Among 17 crystals that contain sulfur, one with a degree of spin polarisation near the Fermi level of 93.49 %, within 3.00 %, is to be found. Candidates are calculated one at a time with PBE in CP2K. Structures were relaxed beforehand with PBE+D3(BJ), not with the method used here.

Known in advance for all candidates is the mean atomic mass, given in the following table.

```
candidate          mean atomic mass (u)
VSn2Se3S3 (P3m1)                     69
VMoSe2S2 (P3m1)                      61
NbReSe3S (P3m1)                      91
ReTeS (P-6m2)                       115
ReMoSe3S (P3m1)                      92
TiWTeS3 (P3m1)                       76
VWS4 (R3m)                           61
HfVS4 (P2/m)                         60
HfVS4 (C2/m)                         60
VMoSeS3 (P3m1)                       54
VS2 (Imma)                           38
ReSnTe2S2 (P-6m2)                   104
Re2TeSeS2 (P3m1)                    107
V2TeSeS2 (P3m1)                      62
VMoTe2S2 (P-6m2)                     78
NbVSe2S2 (P-6m2)                     61
TiWTe2S2 (P-6m2)                     92
```

Earlier results for crystals that contain sulfur show that those with a higher mean atomic mass mostly have a lower degree of spin polarisation near the Fermi level. This was used to guide the choice.

A first calculation, for HfVS4 (P2/m), gives 89.64 %. Since the last value falls short of the target, a candidate with a lower mean atomic mass is chosen. VMoSeS3 (54 u) gives 50.80 %. The result for VMoSeS3 moved away from the target, against the rule of thumb. So the mean atomic mass is not all that counts. The search continues. To bring the result up, VS2 is calculated next, with a lower mean atomic mass of 38 u. It gives 92.93 %. With this, a crystal matching the target of 93.49 % is identified. The search ends here.